The question here is which pressure gives W4MoC5 (Cm) a lattice parameter b of 2.8851 Å, within 0.0020 Å. We calculate the lattice parameter b with PBEsol, using VASP. We can only run the calculations at 0, 5, 10 and 20 GPa.

At 0 GPa, our first run yields 2.8994 Å. So far the result is too high. We know that pressure usually shortens the lattice parameters. This points to 10 GPa, which yields 2.8743 Å. A straight line through the last two runs reaches the target at about 5.7 GPa. The nearest available setting is 5 GPa, which gives 2.8865 Å. Since the value is within the tolerance, the search ends.